We look for the isotropic strain that brings the pressure of Cs2AgBiBr6 (Fm-3m) to -0.95 GPa within 0.06 GPa, calculating with PBE in the unnamed code. Calculations are available only at the following settings: +0.75, +1.5, +2.25 and +3 %.

At +0.75 %, the starting point, the calculation gives -0.44 GPa.

The present result is too high, and compressing the lattice raises the pressure. This points to +2.25 % as the next setting. There the value comes out at -1.13 GPa.

With the target between the values at +0.75 % and +2.25 %, the next setting is +1.5 %, which lies between them. The result is -0.81 GPa.

The search ends without a match. Between +1.5 % and +2.25 % there is no further setting, and the target of -0.95 GPa lies between their results. Neither is close enough. The nearer result belongs to +1.5 %, namely -0.81 GPa. Interpolating linearly, the target would be reached at about +1.83 %.